Mean nearest-neighbour distance across crystals of space group P4/mmm that contain tungsten and choice of a crystal with the wanted value

Which of 9 crystals of space group P4/mmm that contain tungsten has a mean nearest-neighbour distance of 2.682 Å, within 0.020 Å? To answer this, the mean nearest-neighbour distance was calculated for one candidate at a time with PET-MAD-S 1.6 in UPET 0.3.1.

The table that follows gives the mean atomic mass of each candidate, known in advance.

```
candidate  mean atomic mass (u)
TaWSi4                    79.52
TiRu5W4                  128.86
Nb2NiWMo4                101.52
NbWC2                     75.19
W3MoO12                   52.47
Al5AgWMo                  65.32
TaW2Mo3                  139.41
CsWN2F                    72.75
W3MoSe12                  99.70
```

Earlier results for crystals of space group P4/mmm that contain tungsten show that those with a higher mean atomic mass mostly have a larger mean nearest-neighbour distance. This trend guided the choice of candidates. The search opens with TaW2Mo3, whose mean nearest-neighbour distance comes out at 2.746 Å. The value lies above the target. The search therefore moves to TiRu5W4, whose mean atomic mass of 128.86 u is lower, and obtains 2.690 Å. This matches 2.682 Å within the tolerance, and the search ends with this crystal.